## The electron affinity of films with (101) faces: a targeted screening

Which of 9 films with (101) faces has an electron affinity of 3.92 eV, within 0.08 eV? We calculate the electron affinity one candidate at a time with LDA in CP2K 2026.2.

Values of the mean nearest-neighbour distance from earlier calculations are available for all candidates and appear in the table that follows.

| candidate | crystal structure | film | mean nearest-neighbour distance (Å) |
|---|---|---|---|
| Ti2SeO3(101) | – | 10 Å, Se at the surface | 1.919 |
| InTlSe2(101) | I4/mcm | 7.6 Å | 2.674 |
| Ti2SO3(101) | – | 10 Å, S at the surface | 1.887 |
| TiO2(101) | – | 10 Å, O at the surface | 1.824 |
| Ge3Se2O4(101) | – | 7 Å, Se at the surface | 1.953 |
| Ge3S2O4(101) | – | 7 Å, S at the surface | 1.925 |
| Bi2SeO2(101) | I4/mmm | 7.4 Å | 2.309 |
| ZrO2(101) | P4_2/nmc | 11.8 Å | 2.074 |
| GeO2(101) | – | 7 Å, O at the surface | 1.757 |

Previous results for films with (101) faces suggest that their electron affinity mostly falls as the mean nearest-neighbour distance rises, being smaller where the mean nearest-neighbour distance is larger. This relation guided which candidates were tried. Starting with Ti2SO3(101), the calculated electron affinity is 5.80 eV. Since the result lies above the target, we turn to a crystal with a larger mean nearest-neighbour distance, namely InTlSe2(101) (2.674 Å), which yields 3.90 eV. Its value matches the target of 3.92 eV within the tolerance, so this crystal is the one the search was looking for.